Matching a given lattice parameter a among crystals of the Cu3Au type that contain ruthenium

Among 11 crystals of the Cu3Au type that contain ruthenium, the one with a lattice parameter a of 3.683 Å, within 0.010 Å, is sought. Candidates are calculated one after another with PET-OMat-S, using UPET 0.3.1. The mean atomic mass of each candidate is already known and is listed below.

```
candidate  mean atomic mass (u)
HfRu3                     120.4
GdRu3                     115.1
ZrRu3                      98.6
FeRu3                      89.8
IrRu3                     123.9
RuW3                      163.1
Co3Ru                      69.5
Pt3Ru                     171.6
Cu3Ru                      72.9
VRu3                       88.5
Rh3Ru                     102.5
```

Among crystals of the Cu3Au type that contain ruthenium, earlier calculations indicate that those with a higher mean atomic mass generally also have a larger lattice parameter a, and the selection was made on this basis.

The first candidate is HfRu3, with a calculated lattice parameter a of 3.945 Å.

The result lies above the target, so Co3Ru, whose mean atomic mass is lower at 69.5 u, is calculated next. It yields 3.586 Å.

A linear estimate based on the two most recent results suggests a mean atomic mass near 83.3 u. Calculated next is VRu3, the nearest remaining at 88.5 u, giving 3.800 Å.

A straight line through the last two results puts the target at a mean atomic mass of about 78.1 u. Of the remaining candidates, Cu3Ru comes nearest, with 72.9 u, and gives 3.686 Å.

This crystal is therefore the one sought.